# Which of the crystals that contain titanium meets a target density

Which of 11 crystals that contain titanium has a density of 10.287 g/cm³, within 0.200 g/cm³? The density is calculated with PET-MAD-S 1.6 in UPET, one candidate at a time. The table lists the known mean atomic mass of each candidate.

| candidate | structure | mean atomic mass (u) |
|---|---|---|
| TiCu4S4 | I-42m | 47.8 |
| Ti5W3C4 | R3m | 69.9 |
| TiO2 | Pnma | 26.6 |
| Ti2NbCN2 | P-3m1 | 38.1 |
| Ti2AuPd | Pmm2 | 99.8 |
| TiWO5 | Pmn2_1 | 44.5 |
| TiMo2SnS8 | C2/m | 51.2 |
| Ti2P4Te | P-6m2 | 49.6 |
| ZrTi | WC type | 69.5 |
| Ti2CN | Pnnm | 30.4 |
| Ti3Al11W2 | P4mm | 50.5 |

Earlier results for crystals that contain titanium show that a higher mean atomic mass mostly goes with a higher density. This guides the choice.

The search starts with ZrTi, which gives 5.591 g/cm³. This is too low, so the next candidate has a higher mean atomic mass: Ti2AuPd, at 99.8 u. It gives 10.342 g/cm³. This is the crystal the search was looking for.